Using FLEUR MaX-R8.1 with PW91, a series of runs is made to locate the strain along [100] under uniaxial stress at which the minimum direct gap of Y3Sc2InN6 (P2/m) matches 0.578 eV to within 0.006 eV. Structural relaxation was carried out separately, with PBEsol, before the present calculations were run. It should be borne in mind that the workflow permits runs at -1.5, -0.75, 0, +0.75 and +1.5 % alone.

The first run, at -0.75 %, gives 0.541 eV. The value is too low. With only one point there is no indication of direction, so a second run follows at +0.75 %, giving 0.604 eV.

Fitting a straight line to the last two results puts the target at roughly +0.13 %. The closest setting that can be used is 0 %, and it gives 0.575 eV. With this the target of 0.578 eV is met to within tolerance, and no further runs are needed.